Among 13 crystals of space group I-4m2 that contain sulfur, a crystal with a minimum direct gap of 3.79 eV, within 0.08 eV, is sought. Each minimum direct gap comes from an HSE06@PBE calculation in GPAW 26.7.0, done one candidate after another. PBEsol was used beforehand to relax the crystal structures. Known values of mean atomic mass for all candidates are as follows.

```
candidate,mean atomic mass (u)
ZrHfS4,66.33
Zn2PbSeS2,80.18
Zn2CdSe2S,72.20
Y2AsPS8,45.02
NaLiZnS2,31.89
Cd3SeS2,80.05
MgZn2Se2S,57.51
KLiZnS2,35.11
Mg3Te2S,60.03
CaLiAgS2,43.80
Zn3SeS2,56.54
Mg3Se2S,43.82
MgZn2SeS2,49.69
```

In earlier results for crystals of space group I-4m2 that contain sulfur, crystals with a higher mean atomic mass mostly show a smaller minimum direct gap, and the candidates are chosen accordingly. The first candidate is Y2AsPS8, with a minimum direct gap of 1.50 eV. Since the result is too low, KLiZnS2 is chosen for its lower mean atomic mass (35.11 u). It gives 3.74 eV. This matches the target of 3.79 eV within the tolerance, and after two runs the crystal sought has been found.